Using PBEsol in Quantum ESPRESSO, we search for the share of Cu replaced by Ge at which the lattice parameter a of NiCu (CsCl type) equals 2.8048 Å, give or take 0.0010 Å. Calculations are available only at 0, 6.25, 12.5 and 25 %, so the answer has to be one of these settings.

The search opens with a run at 0 %, which gives 2.7849 Å.

Starting from the end of the range gave a value that was too low. That leaves settings on one side only. With 6.25 % the result is 2.7891 Å.

A straight line through the last two runs reaches the target at about 29.6 %. The nearest available setting is 25 %, which gives 2.8047 Å.

Since this is within the tolerance of the target value, the search is complete after three runs.